Which of 11 crystals of space group R32 has a Debye temperature of 657 K, within 20 K? I calculate the Debye temperature one candidate at a time with HSE06 in the unnamed code.

Known values of the mean atomic mass for the candidates:

| candidate | mean atomic mass (u) |
|---|---|
| TaW2N3 | 98.4 |
| Al2W3Mo3 | 111.7 |
| TaMo2N3 | 69.1 |
| Ta2VN3 | 75.8 |
| Al2Ru3Mo3 | 80.6 |
| TaV2N3 | 54.1 |
| VW2N3 | 76.8 |
| Pd3Se2 | 95.4 |
| VMo2N3 | 47.5 |
| Al5Mo | 38.5 |
| TaNb2N3 | 68.1 |

Within crystals of space group R32, earlier results link a higher mean atomic mass to a lower Debye temperature in most cases. I let this steer the search.

The first candidate is Pd3Se2, and its Debye temperature comes out as 254 K. The result is below the target. Next is VMo2N3, whose mean atomic mass is lower at 47.5 u. It gives 825 K. The linear estimate from the last two runs is a mean atomic mass near 61.6 u. The closest remaining candidate is TaNb2N3, at 68.1 u. It gives 738 K. A linear estimate places the target at about 87.3 u in mean atomic mass. Among the remaining crystals, Al2Ru3Mo3 (80.6 u) is nearest. Its result is 450 K. Drawing a straight line through the last two points, I expect the target at a mean atomic mass of roughly 71.6 u. I pick TaMo2N3 (69.1 u) and get 659 K. It matches the target of 657 K, and I stop after five runs.